Using PBEsol in GPAW 26.7.0, we search for the biaxial strain in the (010) plane that gives ZrHfO4 (Pc) a band gap of 3.764 eV, within 0.010 eV. Only the settings -1, 0, +1 and +2 % were available for the calculations.

The first run, at 0 %, gives 3.964 eV.

The value is above the target. With only one run we cannot tell which direction helps, so we try +2 % as well, which gives 3.758 eV. That is close enough to the target of 3.764 eV, and the search stops after two runs.